The aim here is to find the pressure at which the lattice parameter a of TiSi (Cmmm) comes to 3.6175 Å, within 0.0010 Å. Each step is a PET-OMat-S calculation run in UPET. Since calculations could be done at 0, 2.5, 5 and 7.5 GPa only, the question must be answered among these values.

A first calculation at 0 GPa yields 3.6432 Å. The value so far is too high. Since pressure usually shortens the lattice parameters, the next setting to try is 5 GPa, which gives 3.6242 Å. Drawing a straight line through the last two results, we expect the target near 6.8 GPa. We therefore run at 7.5 GPa, the closest available setting, and obtain 3.6176 Å. We have thus reached 3.6175 Å within the tolerance, and the search finishes here.